Calculations with PET-OMat-S in UPET 0.3.1, done one candidate at a time, were used to find which of 14 crystals that contain titanium has a bulk modulus of 144.42 GPa, within 3.00 GPa. The table lists the formation energy for each candidate, from previous calculations.

```
candidate           structure  formation energy (eV/atom)
Ti4BS2N                 P-3m1                       -1.34
TiCoNi2Si2             Pmc2_1                       -0.58
HfTiC                     R3m                       -0.66
TiCoNi2Si4                 Pm                       -0.39
Ti2NbPt               Heusler                       -0.55
Ti2VC2N                  I4mm                       -1.04
TiCoSi4                  Amm2                       -0.29
Ti3PtSi3Ge                 Pm                       -0.47
TiV3Co4Si4                 Pm                       -0.65
TiSnP2N6                 Imm2                       -0.44
Ti4AlSi4Ge3                C2                       -0.45
TiTaSiGe                 Pmmn                       -0.34
KTiH3        cubic perovskite                       -0.07
HfTiCo4Si4               Cmmm                       -0.68
```

Among crystals that contain titanium, a higher formation energy has mostly gone with a lower bulk modulus in earlier results, so the search uses that.

First candidate: Ti2NbPt, with a bulk modulus of 166.74 GPa. That is above target. Next is TiCoNi2Si4, with a higher formation energy of -0.39 eV/atom. Result: 143.71 GPa. This crystal meets the target within the tolerance. Total: two runs.